Calculations with LDA in CP2K 2026.2 determine the strain along [1-100] under uniaxial stress at which the volume per atom of GaSe (P6_3/mmc) comes to 23.671 Å³, within 0.020 Å³. Runs are available only at -1.5, -0.75, 0, +0.75 and +1.5 %.

The first run, at 0 %, gives 23.805 Å³. So far the value was too high. The next setting, -1.5 %, lies on the side indicated by the fact that stretching a crystal usually gives it more volume. Its result was 23.616 Å³. A straight line through the last two runs reaches the target at about -1.06 %. The nearest available setting, -0.75 %, gives 23.710 Å³. No available setting meets the target of 23.671 Å³. The results for the neighbouring settings -1.5 % and -0.75 % bracket it, but both lie outside the tolerance. -0.75 % comes closest, at 23.710 Å³. A straight line between the two results crosses the target near -1.06 %.